## Tuning the density of Hf2SiSnO8 (I-4m2) through the biaxial strain in the (110) plane

At which biaxial strain in the (110) plane does Hf2SiSnO8 (I-4m2) reach a density of 7.570 g/cm³, within 0.010 g/cm³? This is answered with r2SCAN calculations in VASP 6.6.1. Only the settings -4.5, -3, -1.5 and 0 % are available for calculation.

The first run, at -4.5 %, gives 7.669 g/cm³. The last result was too high. The relevant physical fact is that stretching a crystal usually lowers its density. Accordingly, -3 % was chosen next. This run gave 7.564 g/cm³. This is within the tolerance. The search is complete.